The goal is the biaxial strain in the (010) plane at which TiTa (Cmmm) has an in-plane stress of 2.34 GPa, to within 0.20 GPa. Each run uses EAM in LAMMPS 22 Jul 2025. Runs are possible only at -1, -0.5, +0.5 and +1 %.

The first setting tried is -1 %. It yields -2.56 GPa.

The value so far is too low. Since more stretching needs more tensile stress, the next setting is +0.5 %. It gives 1.18 GPa.

By a linear estimate, the target lies at about +0.97 %. The closest available setting is +1 %, and it gives 2.29 GPa.

This meets the target, 2.34 GPa, within the tolerance. The search took three runs.